# Screening films with (11-20) faces that contain carbon for a crystal with a given surface energy

The aim is to find which of 14 films with (11-20) faces that contain carbon has a surface energy of 0.718 J/m² within 0.090 J/m². Calculations with SevenNet-0 in SevenNet treat the candidates one after the other. The following table collects the mean nearest-neighbour distance of each candidate as obtained in earlier calculations.

| candidate | crystal structure | film | mean nearest-neighbour distance (Å) |
|---|---|---|---|
| Nb2C(11-20) | CdI2 type | 7.8 Å | 2.139 |
| V2AsC(11-20) | P6_3/mmc | 4.6 Å | 2.117 |
| Nb2CO(11-20) | P-6m2 | 7.5 Å | 2.150 |
| SnGeSiC(11-20) | R3m | 5.6 Å | 2.066 |
| Si2GeC(11-20) | P3m1 | 5.2 Å | 2.017 |
| HgSnCO(11-20) | R3m | 14.5 Å | 2.097 |
| HfTaCN(11-20) | R3m | 6.3 Å | 2.103 |
| HfWC(11-20) | P3m1 | 4.6 Å | 2.102 |
| ZrNbC2(11-20) | R-3m | 6.4 Å | 2.154 |
| Hf2TiCN2(11-20) | P3m1 | 9.5 Å | 2.118 |
| ZrHfCN(11-20) | R3m | 8.1 Å | 2.201 |
| SiPbC2(11-20) | P3m1 | 3.4 Å | 1.960 |
| Al2TeC(11-20) | R3m | 5.5 Å | 2.080 |
| TiSiC2(11-20) | P6_3mc | 8.1 Å | 1.884 |

For films with (11-20) faces that contain carbon, a larger mean nearest-neighbour distance mostly goes with a higher surface energy in earlier results. We use this trend to choose the next candidate. Our first calculation, for HfTaCN(11-20), gives 2.162 J/m². A smaller mean nearest-neighbour distance should lower the result, so we calculate Si2GeC(11-20), with 2.017 Å, and find 0.882 J/m². To bring the value down, we move to SiPbC2(11-20), which has a smaller mean nearest-neighbour distance (1.960 Å). Its result is 0.771 J/m². This makes it the crystal sought, and the search stops here.